For Al5AsP4 (Imm2) we are looking for the strain along [100] under uniaxial stress that gives a band gap of 1.45 eV, with a tolerance of 0.02 eV. The calculations use r2SCAN in GPAW 26.7.0. Keep in mind that runs are possible only at -3, -2, -1 and 0 %, and at no other setting.

The first run is at -2 %, and it gives 1.57 eV. That is too high, and from one run we can't tell which way to go. So we try 0 % as well, which gives 1.78 eV.

The linear estimate from the last two runs is about -3.1 %. We take -3 %, the nearest setting we have, which gives 1.46 eV. That is within the tolerance, and the search stops after three runs.